At what share of Ag replaced by In is the lattice parameter c of TiAg (P4/nmm) equal to 8.029 Å, within 0.004 Å? We answer with PBEsol runs in VASP. Only the settings 0, 6.25, 12.5 and 25 % can be used for runs.

Start at 12.5 %: the result is 8.096 Å. The value is above the target, but one point gives no direction. A second run at 25 % gives 8.101 Å. That went the wrong way, so the next setting is 0 %, across from the earlier runs. It yields 8.028 Å. This matches 8.029 Å within the tolerance, which ends the search.